The aim is to find the biaxial strain in the (0001) plane at which the density of InCuO2 (R-3m) reaches 6.333 g/cm³ within 0.010 g/cm³. Each run uses PET-OMAD-S in UPET. Only the settings 0, +0.75, +1.5 and +2.25 % are available for calculation.

At 0 %, the first run yields 6.396 g/cm³.

The search has so far given a value that is too high. We used the fact that stretching a crystal usually lowers its density to choose the next setting. That setting is +0.75 %. The result is 6.330 g/cm³. The deviation from 6.333 g/cm³ is within the tolerance. In total, the search took two runs.